The aim is to find which of 13 crystals of space group P-4m2 that contain tellurium has a density of 5.8 g/cm³, within 0.2 g/cm³. The density is calculated for one candidate at a time with MACE-MPA-0 in MACE 0.3.16.

Each candidate is listed below with its known mean atomic mass.

```
candidate    mean atomic mass (u)
La2MoSbTe2                    125
Mn2TeSe                        79
Cs2K3AgTeO2                    72
Zr2InBiTe2                    127
Mg3MnTe4                       80
Ca4Te3Se                       78
CdCoTe2                       107
Zn2TeSe                        84
Cd2TeSe                       108
HgPbTe2                       166
MgZn2PbTe4                    109
Hg2TeSe                       152
ZnCdTe2                       108
```

Earlier results for crystals of space group P-4m2 that contain tellurium show that those with a higher mean atomic mass mostly have a higher density. This was used to guide the choice. For the first candidate, La2MoSbTe2, the result is 6.9 g/cm³. Because the result is too high, CdCoTe2 is calculated next, as its mean atomic mass of 107 u is lower. It gives 5.8 g/cm³. This is the crystal being searched for, and the search ends after two runs.